Searching crystals of space group R3m that contain phosphorus for a target mean nearest-neighbour distance

Here the question is which of 12 crystals of space group R3m that contain phosphorus gives a mean nearest-neighbour distance of 2.446 Å. A deviation of 0.020 Å is allowed. The mean nearest-neighbour distance is calculated candidate by candidate, using r2SCAN in VASP. The table below shows the known mean atomic mass of each candidate.

\begin{tabular}{lr}
\hline
candidate & mean atomic mass (u) \\
\hline
In7As6P & 91.7 \\
Al2PN & 24.7 \\
Ga2AsP & 61.3 \\
Al3Ga2As3P2 & 50.7 \\
B2PN & 16.7 \\
Al3In2P4N & 44.8 \\
GaInSbP & 84.3 \\
Ga2SbP & 73.0 \\
Al4Ga3P7 & 38.1 \\
In2PN & 68.7 \\
Ga2PN & 46.1 \\
MgSnAsP & 62.2 \\
\hline
\end{tabular}

Earlier results cover crystals of space group R3m that contain phosphorus. In them, the mean nearest-neighbour distance is mostly larger where the mean atomic mass is higher. This helps decide which candidate to try.

The first candidate is In7As6P. Its mean nearest-neighbour distance comes out at 2.625 Å. Too high. The next candidate needs a lower mean atomic mass. That is Ga2SbP, at 73.0 u. Its result is 2.437 Å. The search ends with Ga2SbP. Its value of 2.437 Å meets the target.